Tuning the volume per atom of ZnCl2 (R-3m) by pressure

The aim was to find the pressure at which ZnCl2 (R-3m) attained a volume per atom of 20.613 Å³ within 0.050 Å³. Calculations were performed with PET-MAD-S 1.6+D3(BJ) in UPET. Only the settings 0, 0.5, 1 and 1.5 GPa were available for the calculations.

The search began at 0 GPa, which gave 21.051 Å³. It is known that pressure lowers the volume per atom. As the current value was too high, 0.5 GPa was tried next and yielded 20.638 Å³. The result was accordingly accepted as matching the target of 20.613 Å³, and the search was stopped.